This brief records a search among 8 crystals with the zinc-blende structure for a density of 4.84 g/cm³ (tolerance 0.20 g/cm³). Each candidate is calculated in turn with Quantum ESPRESSO at the PBEsol+U level. The candidates and their mean atomic mass, which is already known, are given below.

```
candidate  mean atomic mass (u)
ZnO                        40.7
CuI                        95.2
CdO                        64.2
ZnS                        48.7
MgS                        28.2
HgS                       116.3
CdS                        72.2
MgO                        20.2
```

Earlier results for crystals with the zinc-blende structure show that those with a higher mean atomic mass mostly also have a higher density. This relation guides the choice of the next candidate. For the first candidate, CuI, the density comes out as 5.87 g/cm³. The result is too high, so a crystal with a lower mean atomic mass is taken next: CdS, with a mean atomic mass of 72.2 u. It gives 4.83 g/cm³. Since the value is sufficiently close to the target of 4.84 g/cm³, this is the crystal that was being looked for. The search required two runs.